### A wanted Debye temperature and where to find it among crystals of space group Cm

We now ask which of 13 crystals of space group Cm has a Debye temperature of 545 K, within 20 K, calculating the Debye temperature for one candidate at a time with SevenNet-0 in SevenNet. The following table summarises the mean nearest-neighbour distance for all candidates, as obtained in earlier calculations.

\begin{tabular}{lr}
\hline
candidate & mean nearest-neighbour distance (Å) \\
\hline
Co4Cu & 2.4597 \\
Ti3VO8 & 1.8553 \\
CuAgSi4As6 & 2.4144 \\
In3SbAs2 & 2.7135 \\
Ga2SiGeO7 & 1.7238 \\
NiCu2Ir & 2.5312 \\
TiSiN2O & 1.7330 \\
FeCoPd4 & 2.5948 \\
Mg3ScAl3In2O12 & 1.9563 \\
Nb3W3C2N4 & 2.1582 \\
MgCd4HgS6 & 2.5418 \\
Mg2Al3InO8 & 1.9262 \\
In6As5P & 2.6331 \\
\hline
\end{tabular}

Our choice is guided by earlier results for crystals of space group Cm, in which a larger mean nearest-neighbour distance mostly went along with a lower Debye temperature.

Beginning with Co4Cu, we find a Debye temperature of 351 K. To raise the result, a candidate with a smaller mean nearest-neighbour distance is selected: Mg3ScAl3In2O12 (1.9563 Å), giving 558 K. The result lies close enough to the target of 545 K, and this crystal is therefore the one sought.